Calculations with r2SCAN in VASP 6.6.1 are used to locate the strain along [0001] under uniaxial stress at which the uniaxial stress of RbCa4AsO3 (P-6m2) reaches 0.58 GPa to within 0.07 GPa. Runs are limited to -1.6, -0.8, +0.8 and +1.6 %, and no intermediate settings are available.

Starting at +1.6 %, we obtain 0.73 GPa. Physically, more stretching needs more tensile stress. As the value so far is too high, the next run was made with +0.8 %, which yields 0.38 GPa. Between the neighbouring settings +0.8 % and +1.6 % the result passes the target of 0.58 GPa, but neither of them falls within the tolerance. Of the two, +1.6 % comes closest, with 0.73 GPa. Interpolating linearly, the target would be reached at about +1.26 %.